The task here is to find the biaxial strain in the (001) plane at which the volume per atom of NbTeF2 (P4/mmm) comes to 23.1 Å³, within 0.1 Å³. We answer it by calculation with PBEsol in SIESTA. Only a discrete set of settings can be examined here, namely 0, +1.2, +2.4 and +3.6 %.

At 0 %, the starting point, the result is 22.1 Å³. The value so far is too low. Since stretching a crystal usually gives it more volume, the next setting lies on the side that corrects this, and it is +1.2 %. It gives 22.6 Å³.

The last two runs, joined by a straight line, point to roughly +2.4 %. At +2.4 %, the nearest available setting, the result is 23.1 Å³. This lies within the tolerance of the target, so the search ends after three runs.